## Search for the biaxial strain in the (010) plane that gives Al2O3 (Pna2_1) a target volume per atom

For Al2O3 (Pna2_1), the biaxial strain in the (010) plane is varied until the volume per atom equals 8.723 Å³ within 0.030 Å³. All runs use r2SCAN in VASP. Only the settings -2.4, -1.2, 0, +1.2 and +2.4 % can be used for runs.

First, 0 % is tried, giving 8.966 Å³. So far the result is too high. It is known that stretching a crystal usually gives it more volume. The next setting was therefore -2.4 %, which gave 8.716 Å³. The target of 8.723 Å³ is met within the tolerance. The search is complete after two runs. By interpolation, the exact target of 8.723 Å³ corresponds to about -2.33 %.